At which thickness of a film with (10-10) faces does the work function of GeSn2C (P6_3mc) reach 4.628 eV, within 0.010 eV? We answer this with PBEsol calculations in the unnamed plane-wave code. Only the settings 6.8, 10.1, 13.5 and 16.9 Å are available for runs.

We start at 13.5 Å and get 4.600 eV. The value is too low. With only one run we cannot yet tell which direction raises it, so a second run follows at 6.8 Å: 4.402 eV. Wrong direction. Going to the other side, at 16.9 Å, gives 4.627 eV. This meets the target within the tolerance, and the search ends.

For reference, the table gives every run in the order in which it was done.

```
thickness (Å)  work function (eV)
13.5                        4.600
6.8                         4.402
16.9                        4.627
```